At what thickness of a film with (10-10) faces does the mean nearest-neighbour distance of NbSiC2 (P6_3mc) come to 1.918 Å, within 0.002 Å? This is settled by calculations with r2SCAN in the unnamed code. Runs could be performed at 5.5, 8.2, 11 and 13.7 Å and at no other settings.

The search starts at 13.7 Å, which gives 1.925 Å. The value from the first run, made at an extreme setting, exceeds the target. With the search thus confined to one side, 8.2 Å follows and gives 1.908 Å. The target lies between the results at 8.2 Å and 13.7 Å, so the next run is at 11 Å, between them. It gives 1.919 Å. This is close enough to the target, and three runs suffice.